Band gap as a selection criterion for crystals that contain aluminium

The task is to find, among 13 crystals that contain aluminium, one with a band gap of 0.477 eV ± 0.100 eV. The candidates are calculated one after another with PBE in Quantum ESPRESSO 7.5. Structural relaxation preceded the calculations and was done with PBEsol. The mean atomic mass of each candidate is known beforehand. The values are:

| candidate | structure | mean atomic mass (u) |
|---|---|---|
| Zr4Al2CN | P-31m | 55.6 |
| LaAl2BiO6 | R32 | 49.8 |
| AlBi3O6 | R3 | 75.0 |
| Al8Co3Pt5 | Pmmm | 85.5 |
| Mn3AlNi4 | Im-3m | 53.3 |
| YAl3O6 | R3 | 26.6 |
| Al5NiRh4 | P4/m | 60.5 |
| Ta3Al2Mo3C4 | P3m1 | 77.7 |
| AlGa2In3N6 | Cm | 49.6 |
| Al4NiCu2Ag | Pmmm | 50.2 |
| LuScAl2O6 | I-42m | 37.0 |
| Al2GaInSb4 | Pmm2 | 90.7 |
| Cs2AlAgF6 | Fm-3m | 51.5 |

For crystals that contain aluminium, earlier results suggest that a higher mean atomic mass usually comes with a smaller band gap, so the choice follows that trend.

The first candidate is Al5NiRh4. Its band gap comes out as 0.000 eV. The result is below the target. The next candidate should have a lower mean atomic mass, and Zr4Al2CN (mean atomic mass 55.6 u) gives 0.000 eV. The last value is too low. Choosing a lower mean atomic mass leads to Al4NiCu2Ag, with a mean atomic mass of 50.2 u, which gives 0.000 eV. Since the value falls short of the target, we turn to a crystal with a lower mean atomic mass, AlGa2In3N6 (49.6 u). Its result is 0.529 eV. Since this value is within the tolerance of the target, the crystal is the one sought, found after four runs.